### Searching crystals that contain platinum for a wanted transverse speed of sound

Which of these 10 crystals that contain platinum has a transverse speed of sound of 1.96 km/s, within 0.03 km/s? We calculate the transverse speed of sound for one candidate at a time, using EAM in LAMMPS. Earlier calculations give us the volume per atom of every candidate, listed here:

| candidate | structure | volume per atom (Å³) |
|---|---|---|
| AlCoNiPt | Pmm2 | 13.1 |
| Fe7NiPt8 | Cmmm | 12.8 |
| CoNi6Pt | P4/mmm | 11.2 |
| AgPtMo2 | Pmm2 | 16.7 |
| CuPt3 | Cu3Au type | 13.9 |
| PtW2 | fluorite | 19.1 |
| Ni2PdPt | P4mm | 12.8 |
| Fe2NiPt | R-3m | 12.0 |
| Fe3Ni4Pt | P4/mmm | 11.3 |
| FeCoNiPt | P4/mmm | 11.9 |

Earlier results tell us something useful about crystals that contain platinum: when the volume per atom is larger, the transverse speed of sound is mostly lower. This guides which candidate we pick. The first candidate is Fe7NiPt8, which gives 1.87 km/s. Too low. So we look for a smaller volume per atom and choose Fe2NiPt, at 12.0 Å³. Its result is 1.83 km/s. The result for Fe2NiPt moved away from the target, against the rule of thumb. So the volume per atom does not decide everything here, and we carry on with the search. We are below the target, which points to a smaller volume per atom. The next candidate is CoNi6Pt, with a volume per atom of 11.2 Å³, and it gives 2.58 km/s. Following a straight line through the two latest results, we want a volume per atom near 11.9 Å³. FeCoNiPt, with 11.9 Å³, is the closest one left. It gives 1.96 km/s. So the answer is FeCoNiPt, with a value of 1.96 km/s. That took four runs in all.